**Finding a crystal with a wanted minimum direct gap among crystals of space group I-42m**

Which of these 13 crystals of space group I-42m reaches a minimum direct gap of 0.823 eV, to within 0.200 eV? To find out, we run mBJ calculations in VASP, one crystal after another. The geometries going into these calculations come from a prior relaxation with r2SCAN.

Each candidate's mean atomic mass is available from the outset and is listed below.

```
candidate	mean atomic mass (u)
Rb3TaO8	47.1
NaLaSn2O6	49.5
CdCu2SnTe4	108.6
CdAg2GeSe4	89.6
Cu2HgGeS4	66.1
SrHfAl2O6	41.6
LiLaTi2O6	33.8
Al4As3P	45.5
K3TaO8	35.5
Cu2HgSiTe4	108.3
Cs3TaO8	59.0
Na3TaO8	31.5
HfAl2PbO6	53.6
```

In earlier results for crystals of space group I-42m, the minimum direct gap was mostly smaller where the mean atomic mass was higher. We use that to pick the next candidate.

1. The first candidate is LiLaTi2O6, and its minimum direct gap comes out at 3.017 eV.
2. The result is above the target. Next is Cs3TaO8, whose mean atomic mass is higher at 59.0 u, and it comes out at 5.386 eV.
3. The rule of thumb did not hold for Cs3TaO8, whose result moved away from the target. So mean atomic mass alone does not decide it. We need to come down, so we try CdCu2SnTe4, whose mean atomic mass of 108.6 u is higher. The calculation gives 0.347 eV.
4. The last two results, joined by a straight line, point to a mean atomic mass near 103.9 u. Running Cu2HgSiTe4, whose mean atomic mass of 108.3 u is the nearest among those left, gives 0.521 eV.
5. We need to go up, so we try CdAg2GeSe4, whose mean atomic mass of 89.6 u is lower. The calculation gives 0.887 eV.

This crystal meets the target within the tolerance. The search took five runs in total.